**Search over strain along [010] under uniaxial stress for a target volume per atom in NaTa3O8 (Pmmn)**

Goal: a volume per atom of 14.36 Å³ (within 0.01 Å³) for NaTa3O8 (Pmmn), reached by changing the strain along [010] under uniaxial stress. Calculations were done with SevenNet-0+D3(BJ) in SevenNet. Calculations could be set up at -2.4, -1.2, 0, +1.2 and +2.4 % and at no other settings.

The search began at 0 %. The result was 14.30 Å³. Because stretching a crystal usually gives it more volume and the last result was too low, the next setting followed directly: +1.2 %. Its run gave 14.36 Å³. It lay within the tolerance, and the search stopped there.